**Share of Mn replaced by Mo as a route to a target lattice parameter a in VMn (CsCl type)**

The question is at which share of Mn replaced by Mo the lattice parameter a of VMn (CsCl type) reaches 2.93 Å, within 0.01 Å. Calculations with PBE in Quantum ESPRESSO 7.5 answer it. Calculations are available only at 0, 6.25, 12.5 and 25 %, so the answer must be chosen from these settings.

The search begins at 6.25 % with a value of 2.89 Å.

The value is too low so far, and the direction of change is not yet known, so 25 % is tried next. The result is 2.93 Å.

The result is within the tolerance, which ends the search after two runs.